Which of the 14 crystals that contain germanium has a band gap of 0.89 eV, to within 0.06 eV? The band gap is calculated for one candidate at a time with PBE0 in VASP. The crystal structures were relaxed beforehand with rev-vdW-DF2.

Each candidate's mean atomic mass has already been determined and is shown in the following table.

| candidate | structure | mean atomic mass (u) |
|---|---|---|
| Ge2Bi2Te5 | R3m | 133.47 |
| ZnGeO2 | P4mm | 42.50 |
| Sc2Ge2SeS4 | P3m1 | 49.15 |
| GeSn3S4 | Cm | 69.62 |
| Sc2Ge2Se2S3 | P3m1 | 54.37 |
| ScGaGe2S5 | P3m1 | 46.69 |
| Sc4GeTe7 | P-3m1 | 95.47 |
| Sc2Ge2Se3S2 | P-3m1 | 59.58 |
| Ge2SeS | Amm2 | 64.07 |
| Sc2Ge2O5 | P-3m1 | 35.02 |
| Sc2Ge2Se5 | P-3m1 | 70.00 |
| ScGe2SbTe5 | P3m1 | 105.55 |
| GeS | Pnma | 52.34 |
| Sc2Ge2S5 | P-3m1 | 43.94 |

For crystals that contain germanium, earlier calculations indicate that a smaller band gap mostly accompanies a higher mean atomic mass. The candidates are ranked accordingly.

The search starts with Sc2Ge2Se2S3. Its band gap comes out at 2.00 eV. Since the value is too high, ScGe2SbTe5 is tried next because of its higher mean atomic mass of 105.55 u. Its result is 1.26 eV. Linear estimate for the mean atomic mass at the target: about 131.14 u. Nearest remaining candidate: Ge2Bi2Te5, at 133.47 u, giving 0.87 eV. This crystal meets the target of 0.89 eV, which concludes the search after three runs.